Among 10 films that contain magnesium, which one has a surface energy of 0.806 J/m²? The tolerance is 0.070 J/m². Candidates are calculated one after another with PET-OMat-S in UPET. The candidates and their mean nearest-neighbour distances, known from earlier calculations, are shown in the table below.

| candidate | crystal structure | film | mean nearest-neighbour distance (Å) |
|---|---|---|---|
| MgGeN2(100) | Pna2_1 | 11.0 Å | 1.8805 |
| MgZrN2(11-20) | R-3m | 6.4 Å | 2.0696 |
| Mg2BeCd2Te5(11-20) | R3m | 4.5 Å | 2.6514 |
| Li2MgPb(0001) | P6_3/mmc | 13.0 Å | 2.8620 |
| MgCuP(100) | Pnma | 12.9 Å | 2.4447 |
| MgCdSe2(110) | Pmn2_1 | 7.6 Å | 2.4997 |
| Mg2SnO4(010) | Pbam | 14.7 Å | 2.0127 |
| MgCd2AsP(11-20) | P3m1 | 8.4 Å | 2.6361 |
| Mg2AsI(11-20) | R3m | 11.2 Å | 2.6124 |
| Mg2ZnO3(001) | Immm | 13.5 Å | 2.0818 |

Earlier results indicate a rule for films that contain magnesium. Those with a larger mean nearest-neighbour distance mostly show a lower surface energy. The search relies on this rule.

1. Candidate one is MgGeN2(100). Its calculated surface energy is 1.595 J/m².
2. The target is lower than this result. A candidate with a larger mean nearest-neighbour distance is therefore chosen. Mg2ZnO3(001), at 2.0818 Å, gives 2.014 J/m².
3. For Mg2ZnO3(001), the result went the wrong way. The mean nearest-neighbour distance alone does not determine the outcome. To bring the result down, I went to MgCd2AsP(11-20), which has a larger mean nearest-neighbour distance (2.6361 Å). Its result was 0.498 J/m².
4. From a linear estimate through the last two points, the target lies at a mean nearest-neighbour distance of about 2.5235 Å. MgCdSe2(110), at 2.4997 Å, comes closest and returns 0.644 J/m².
5. A straight line through the last two results puts the target at a mean nearest-neighbour distance of about 2.3484 Å. Of the crystals left, MgCuP(100) comes nearest with 2.4447 Å, and it gives 0.803 J/m².

This crystal meets the requirement. The search ends after five runs.